### Dependence of the lattice parameter a of Sc2GaIn2N5 (R3m) on the pressure and choice of a working point

Target: a lattice parameter a of 3.20 Å for Sc2GaIn2N5 (R3m), within 0.01 Å, reached by adjusting the pressure. Method: PBEsol, in VASP. Within this protocol, a run can be made at each of 0, 5, 10 and 20 GPa, and at no setting outside this list.

A first calculation at 5 GPa returns 3.18 Å.

The present result is too low, and pressure usually shortens the lattice parameters. This points to 0 GPa as the next setting. There the value comes out at 3.20 Å. With this the target of 3.20 Å is met within the tolerance, and the search is complete.